Searching crystals that contain silver for a target Fermi velocity

Using GPAW 26.7.0 with SCAN, we calculate the Fermi velocity of 15 crystals that contain silver, one at a time, looking for a value of 9.50 ×10⁵ m/s within 0.50 ×10⁵ m/s.

Earlier calculations have already provided the volume per atom for all the candidates, which are listed here.

\begin{tabular}{lrr}
\hline
candidate & structure & volume per atom (Å³) \\
\hline
CdAg2Ge & Heusler & 18.3 \\
MgAg & CsCl type & 17.7 \\
In2Ag & C2/m & 21.8 \\
AgF & rock salt & 14.8 \\
ZnAg2Ge & Heusler & 16.7 \\
TiAlAgIr & F-43m & 14.9 \\
AlAg & CsCl type & 16.0 \\
Cd2AgAu & Heusler & 18.4 \\
Cd2AgRh & Heusler & 17.1 \\
LiAg2 & P-3m1 & 16.3 \\
CdAg & CsCl type & 18.4 \\
InAg3 & Cu3Au type & 18.1 \\
Ti2CuAg & P4mm & 15.3 \\
AgTe2Se & I4/mmm & 25.3 \\
Cu2AgSb & F-43m & 16.4 \\
\hline
\end{tabular}

For crystals that contain silver, previous calculations suggest that the volume per atom and the Fermi velocity tend to rise together. We choose the next candidate on that basis.

We start with CdAg. Its Fermi velocity is calculated to be 15.14 ×10⁵ m/s.

This is too high, so the next candidate should have a smaller volume per atom: AgF, with 14.8 Å³. It gives 1.58 ×10⁵ m/s.

The last two results, joined by a straight line, point to a volume per atom near 16.9 Å³. We therefore try ZnAg2Ge (16.7 Å³), the nearest remaining candidate, and obtain 9.70 ×10⁵ m/s.

This is the crystal we were looking for, so the search stops here.